### Matching a target mean nearest-neighbour distance in Co3Ni3Ru (R3m) by varying the biaxial strain in the (0001) plane

The target is a mean nearest-neighbour distance of 2.4823 Å for Co3Ni3Ru (R3m), to within 0.0004 Å. Runs with PET-OMat-S in UPET at different values of the biaxial strain in the (0001) plane are used to locate it. The available settings for this search are 0, +0.75, +1.5 and +2.25 %, so the answer has to be taken from these alone.

Starting at +2.25 %, we obtain 2.4904 Å.
Because stretching a crystal usually moves its atoms apart, a result that is too high tells us which side of the range to try next. We therefore choose +1.5 % and obtain 2.4883 Å.
From a straight line through the latest two values, the target falls at roughly −0.64 %. Running the nearest setting, 0 %, gives 2.4821 Å.
Since this matches the target of 2.4823 Å within the tolerance, no further runs are needed.